Goal: find the share of Pt replaced by Pd at which the density of CoNiPt2 (Cmmm) is 11.60 g/cm³, give or take 0.30 g/cm³. The calculations are done with PET-OMat-S in UPET 0.3.1. Runs can only be done at the following settings: 0, 25, 50, 75 and 100 %.

At 100 %, the first calculation gives 10.38 g/cm³. With the first run at one end of the range and its value too low, the remaining choices all lie on one side. Running 75 % gives 11.74 g/cm³. With that, the result is inside the tolerance and no further runs are needed. For reference, interpolation between the runs gives about 77.6 % for exactly 11.60 g/cm³.